The question is at which thickness of a film with (001) faces the density of states near the Fermi level of SiC (rock salt) reaches 0.29 states/eV per atom, within 0.02 states/eV per atom. Calculations with PBE in Quantum ESPRESSO 7.5 answer it. Calculations are available only at 4.1, 8.1, 12.2 and 16.2 Å, so the answer must be chosen from these settings.

The search begins at 12.2 Å with a value of 0.24 states/eV per atom. The result lies below the target, but one run cannot tell which way the setting should move. A run at 16.2 Å gives 0.22 states/eV per atom. The last step went the wrong way, so the next run is on the other side, at 4.1 Å. It gives 0.53 states/eV per atom. Since the runs at 4.1 Å and 12.2 Å bracket the target, 8.1 Å is tried next and gives 0.30 states/eV per atom. This meets the target of 0.29 states/eV per atom within the tolerance, and no further runs are needed.